This search varies the biaxial strain in its plane for ZrNCl (single layer) until its ionisation energy comes within 0.010 eV of 7.251 eV. Each run uses HSE06@PBE in GPAW. These calculations use structures relaxed earlier with PBEsol. Runs are possible only at -2.4, -1.2, 0, +1.2 and +2.4 %.

We start at 0 % and get 7.100 eV. The value is too low. To learn which way it moves, we run at -1.2 % as well and obtain 7.029 eV. The last two runs, joined by a straight line, point to about +2.6 %. The next run, at +2.4 %, the nearest available setting, gives 7.250 eV. This meets the target of 7.251 eV within the tolerance, and the search stops.